# Exercise: the volume per atom of IrWO6 (P4/mmm) as a function of the strain along [001] under uniaxial stress

Using UPET and PET-OMat-S, we search for the strain along [001] under uniaxial stress at which IrWO6 (P4/mmm) reaches a volume per atom of 14.19 Å³ within 0.03 Å³. Calculations are available only at the following settings: -2.4, -1.2, 0, +1.2 and +2.4 %.

At 0 %, the first result is 13.96 Å³. So far the result is too low. We know that stretching a crystal usually gives it more volume. Following that, the next run uses +2.4 % and yields 14.26 Å³. With the target between the values for 0 % and +2.4 %, we choose +1.2 % in between and find 14.10 Å³. Here the search ends without success. The results for +1.2 % and +2.4 %, two neighbouring settings, bracket the target of 14.19 Å³, and neither is close enough. We report +2.4 % as the closest, with 14.26 Å³. A straight line between the two would reach the target at about +1.9 %.